### Adjusting share of Mo replaced by Nb to reach a chosen volume per atom in Mo (bcc)

The question is at which share of Mo replaced by Nb the volume per atom of Mo (bcc) comes to 16.89 Å³, within 0.10 Å³. The runs use PET-OMAD-S in UPET. The choice of setting is limited to 0, 25, 50, 75 and 100 %.

At 25 %, the first run gives 15.78 Å³. The value is too low. One run does not show the direction. A second run at 50 % gives 16.29 Å³. A linear estimate from the last two runs gives about 79 %. The run is made at 75 %, the nearest setting. Result: 16.87 Å³. The target 16.89 Å³ is met within the tolerance. The search ends here.